# Search of point defects in crystals that contain tellurium for a set value of change in volume per atom

A change in volume per atom of -0.63 %, to within 0.09 %, is sought among 8 point defects in crystals that contain tellurium. Each candidate in turn is calculated with optPBE-vdW in VASP 6.6.1.

Values of the distance to the site's neighbours for all candidates, obtained in earlier calculations, are collected in the table below.

| candidate | crystal structure | defect | mean distance to neighbours (Å) |
|---|---|---|---|
| In3Te4 | R-3m | Ga-doped, cell of 28 atoms | 3.034 |
| HfCu2Te3 | C2/m | Ag-doped, cell of 24 atoms | 2.890 |
| Bi3Te2S | P-3m1 | Se-doped, cell of 48 atoms | 2.940 |
| WMo2Te4Se2 | P-6m2 | Sb-doped, cell of 36 atoms | 2.767 |
| Ga3CuAs2Te2 | P-4m2 | S-doped, cell of 32 atoms | 2.548 |
| Sn2Sb2Te4S | P-3m1 | Se-doped, cell of 36 atoms | 3.109 |
| CuAgHgGeTe4 | I-4 | Ga-doped, cell of 32 atoms | 2.683 |
| Hf5Te4 | I4/m | I-doped, cell of 27 atoms | 3.017 |

The choice is guided by earlier results for point defects in crystals that contain tellurium: within that group, those with a larger distance to the site's neighbours mostly show a smaller change in volume per atom.

Beginning with S-doped Ga3CuAs2Te2, the result is 0.41 %. Too high, so the search moves to a larger distance to the site's neighbours. Ga-doped CuAgHgGeTe4, at 2.683 Å, yields -0.35 %. On a straight line through the two latest results, the target corresponds to a distance to the site's neighbours of about 2.733 Å. Among the remaining candidates Sb-doped WMo2Te4Se2 is nearest, with 2.767 Å. Its value is 3.06 %. This goes against the rule of thumb: Sb-doped WMo2Te4Se2 lies further from the target, showing that distance to the site's neighbours is not the whole story. The search goes on. Since the result exceeds the target, Se-doped Sn2Sb2Te4S is chosen next for its larger distance to the site's neighbours of 3.109 Å. Its value is -0.69 %. The crystal sought has therefore been found, after four runs.